# Which of the aluminium vacancies has the wanted defect formation energy?

Here the question was which of 12 aluminium vacancies reaches a defect formation energy of 1.8 eV, to within 0.2 eV. The candidates were done one after another with r2SCAN in the unnamed plane-wave code. Earlier calculations give the outward shift of the neighbours for every candidate, listed here:

| candidate | crystal structure | defect | mean outward shift of neighbours (Å) |
|---|---|---|---|
| Al5Co4Pt | P4/mmm | Al vacancy (site 1 of 3), cell of 39 atoms | -0.04 |
| HfNbAlC | P-3m1 | Al vacancy, cell of 31 atoms | -0.01 |
| Sr2AlMoO6 | Fm-3m | Al vacancy, cell of 39 atoms | 0.13 |
| Al2GaIn2P5 | R3m | Al vacancy (site 2 of 2), cell of 29 atoms | 0.06 |
| Zr2Al3Au | R-3m | Al vacancy, cell of 47 atoms | -0.07 |
| ZnAl3GaCdO8 | R3m | Al vacancy, cell of 27 atoms | 0.19 |
| ZrAl2Ga | I4/mmm | Al vacancy, cell of 35 atoms | -0.03 |
| ZrAl3 | I4/mmm | Al vacancy (site 1 of 3), cell of 39 atoms | -0.02 |
| TiNbAl12W2 | I4/mmm | Al vacancy (next to 8 Al, 1 Nb, 1 Ti and 2 W), cell of 31 atoms | -0.05 |
| Ca2Al3As3 | P4mm | Al vacancy (10-fold site), cell of 31 atoms | 0.10 |
| Zr2Al4C5 | R-3m | Al vacancy (site 1 of 2), cell of 43 atoms | 0.30 |
| NbAlCo2 | Heusler | Al vacancy, cell of 31 atoms | 0.01 |

A helpful pattern from earlier work on aluminium vacancies is that those with a larger outward shift of the neighbours mostly have a higher defect formation energy. We can use that to decide which candidate to try.

1. Starting with the Al vacancy in ZnAl3GaCdO8, the calculated defect formation energy is 12.1 eV.
2. That is too high, so the next candidate should have a smaller outward shift of the neighbours: the Al vacancy in TiNbAl12W2, with an outward shift of the neighbours of -0.05 Å. It gives 1.9 eV.

This crystal is the answer, since its result is within the tolerance of the target.